Search for the thickness of a film with (110) faces that gives HgTe (zinc blende) a target electron affinity

The question is at which thickness of a film with (110) faces the electron affinity of HgTe (zinc blende) reaches 4.01 eV, within 0.02 eV. Calculations with PBEsol in GPAW with local orbitals answer it. Calculations can be performed at 6.9, 9.2, 11.5 and 13.8 Å and at no other setting.

The first run is made at 9.2 Å. It gives 4.14 eV. This value is too high. One run does not show which way to go. A second run is therefore made at 11.5 Å. It gives 4.34 eV.

The last step went the wrong way. The next run is at 6.9 Å, on the other side. It gives 4.01 eV. This matches the target of 4.01 eV closely enough. The search ends.